We had 11 crystals that contain platinum and wanted one with an elastic constant C11 of 198 GPa, give or take 8 GPa. Each candidate took its own SevenNet-0 calculation in SevenNet, one after the other. From earlier calculations we already had the formation energy of each candidate, listed below.

| candidate | structure | formation energy (eV/atom) |
|---|---|---|
| CdPtSe2 | P-3m1 | -0.201 |
| CoNiPtSi6 | P3m1 | -0.442 |
| Ni2Pt12Ru | I4/m | -0.001 |
| Fe2NiPt | P3m1 | 0.090 |
| CuPt2Mo2 | I4mm | -0.200 |
| NiCu4Ag2Pt | P4/mmm | 0.060 |
| Zn2PdPt | P4/mmm | -0.555 |
| Mn2Fe2Co3Pt7 | P4mm | -0.099 |
| Co2PtSi6 | P-3m1 | -0.475 |
| Al2NiCuPt | P3m1 | -0.575 |
| NiPtRu2 | P3m1 | 0.071 |

Among crystals that contain platinum, earlier results showed a higher formation energy mostly going with a higher elastic constant C11, and that guided which candidate we picked. We started with NiCu4Ag2Pt, which gave 210 GPa. That was too high, so the next crystal had a lower formation energy. It was Ni2Pt12Ru, with -0.001 eV/atom, and it gave 274 GPa. For Ni2Pt12Ru the value went the wrong way, which showed that formation energy did not tell the whole story. The search continued. To bring the value down, the next pick had a lower formation energy. It was CuPt2Mo2, whose formation energy was -0.200 eV/atom, and the result was 309 GPa. This time the rule of thumb failed. CuPt2Mo2 took us further from the target, so the formation energy was not all that counted. We kept going. With the result above the target, we chose Co2PtSi6, which had a lower formation energy at -0.475 eV/atom, and got 192 GPa. That matched the target of 198 GPa, and the search ended after four runs.